Which of 9 films with (101) faces that contain silicon has a work function of 3.7 eV, within 0.1 eV? We answer this by calculating the work function of one candidate after another with r2SCAN in the unnamed plane-wave code.

Earlier calculations provide the mean nearest-neighbour distance of each candidate, listed as follows.

| candidate | crystal structure | film | mean nearest-neighbour distance (Å) |
|---|---|---|---|
| CoIrSi4(101) | P4/mmm | 6.4 Å | 2.2860 |
| Hf13Ti2Si10(101) | – | 8 Å, Ti at the surface | 2.5880 |
| Ta10Ni2Si3(101) | – | 10 Å, Ni at the surface | 2.5459 |
| Co2SiSn3(101) | – | 8 Å, Si at the surface | 2.4600 |
| VMo4Si2Ge(101) | I4/mcm | 4.3 Å | 2.4853 |
| Ta2Si(101) | – | 10 Å, Si at the surface | 2.5712 |
| Zr2Ta10Si3(101) | – | 10 Å, Zr at the surface | 2.5961 |
| Hf13Ta2Si10(101) | – | 8 Å, Ta at the surface | 2.5871 |
| Hf3Si2(101) | P4/mbm | 9.6 Å | 2.6022 |

For films with (101) faces that contain silicon, earlier results indicate that the work function is mostly smaller where the mean nearest-neighbour distance is larger. This trend guides the search.

We start with Ta2Si(101), which gives 4.0 eV.

Since the result exceeds the target, the next candidate has a larger mean nearest-neighbour distance. This is Hf3Si2(101) (2.6022 Å), which gives 3.7 eV.

The search is thus complete after two runs, with this crystal as the result.